### Which of the crystals that contain tin reaches a target transverse speed of sound

Among 14 crystals that contain tin, we look for a transverse speed of sound of 1.45 km/s within 0.09 km/s, computing each candidate with PET-OMAD-S in UPET.

The following table gives the known mean atomic mass of each candidate:

```
candidate            mean atomic mass (u)
HfNi2Sn (Heusler)                  103.65
Si9Sn (R3m)                         37.15
SiGe4SnPb2 (I-4)                   106.46
InAuSn2 (P4mm)                     137.30
Si2SnPbO8 (Cmmm)                    42.51
GeSnTeSe (P4/mmm)                   99.48
Ge5SnPb4 (I-4)                     131.07
Si4Ge3Sn (Pm-3m)                    56.12
CaGaSnH (P3m1)                      57.38
Si3Ge3SnC (Cm)                      54.11
In2CdSnAs3P (P1)                    89.56
Hf4Ni4GeSn3 (P-43m)                114.79
CuAgHgSnS4 (I-4)                    77.37
Cu2AgSn (Pmn2_1)                    88.42
```

Among crystals that contain tin, a higher mean atomic mass has mostly gone together with a lower transverse speed of sound in earlier results, and the search makes use of this.

We start with CaGaSnH. The calculation gives 2.29 km/s. This is too high, so we take a crystal with a higher mean atomic mass next: Cu2AgSn, whose mean atomic mass is 88.42 u. It gives 1.84 km/s. A straight line through the last two results puts the target at a mean atomic mass of about 115.32 u. Among the remaining candidates Hf4Ni4GeSn3 comes nearest (114.79 u), and it gives 2.59 km/s. For Hf4Ni4GeSn3 the value moves the wrong way. The mean atomic mass guides the search only in part, and we continue. To lower the result, we pick InAuSn2, whose mean atomic mass is higher at 137.30 u. The calculation gives 0.78 km/s. The last two results define a line that meets the target at a mean atomic mass of roughly 128.97 u. We choose Ge5SnPb4, with 131.07 u, and get 1.44 km/s. That is within the tolerance, so the search has found its crystal.